Using VASP with r2SCAN, runs at several settings were made to find the biaxial strain in the (11-20) plane at which the density of Li7NbO6 (R3) is 3.068 g/cm³, within 0.008 g/cm³. Only the settings -1, 0, +1 and +2 % were available for the runs.

The search begins at −1 %, where the result is 3.127 g/cm³. Physics gives a clear hint here: stretching a crystal usually lowers its density. With the value too high, the next setting to try was +1 %, and it produced 3.053 g/cm³. As the target is somewhere between the results at −1 % and +1 %, a run at 0 %, between the two, was made next, and the result is 3.091 g/cm³. Neither 0 % nor +1 % meets the tolerance, although the target of 3.068 g/cm³ lies between their results and the two settings are neighbours. The closest result is 3.053 g/cm³, from +1 %. Drawing a straight line between both results gives about +0.6 % for the target.